The question addressed here is which share of Na replaced by Li gives NaH (rock salt) a mean nearest-neighbour distance of 2.24 Å, to within 0.02 Å. Runs are carried out with PBE in SIESTA. Calculations can be run only at the following settings: 0, 25, 50, 75 and 100 %.

Starting at 25 % yields 2.34 Å.

This is above the target, and a single run does not show which way to move, so a second run is made at 50 %. It gives 2.25 Å.

That lies within tolerance of the target of 2.24 Å, and the search stops after two runs.